At which biaxial strain in the (001) plane does the c-axis product of resistivity and mean free path of MoSi2 (I4/mmm) reach 36.56 ×10⁻¹⁶ Ω m², to within 0.90 ×10⁻¹⁶ Ω m²? Calculations with PBEsol in GPAW 26.7.0 are used to find out. A run may be requested at -2.4, -1.2, 0, +1.2 and +2.4 %, but not at any other setting.

Starting at 0 %, we obtain 40.90 ×10⁻¹⁶ Ω m².

That is too high, and one run does not show which way to go, so a second run is made at +2.4 %. It gives 50.94 ×10⁻¹⁶ Ω m².

A straight line through the last two runs reaches the target at about -1.0 %. The nearest available setting is -1.2 %, which gives 36.38 ×10⁻¹⁶ Ω m².

That is close enough to the target to count, and the search ends here.